We want to find the pressure that brings the lattice parameter b of InCuAgSn (Pm) to 4.204 Å, with a tolerance of 0.003 Å, using PET-OMat-S calculations in UPET. In this exercise the calculations can be carried out only at the settings 0, 0.5, 1 and 2 GPa, so the answer must be chosen from among these values.

A first calculation at 2 GPa yields 4.164 Å.

So far the value is too low. Since pressure usually shortens the lattice parameters, the next setting should lie on the side that corrects this, and we therefore try 1 GPa, which gives 4.191 Å.

A straight line through the last two runs reaches the target at about 0.52 GPa. The nearest available setting is 0.5 GPa, and it gives 4.203 Å.

The result is within the tolerance of the target, so we stop here, having made three runs.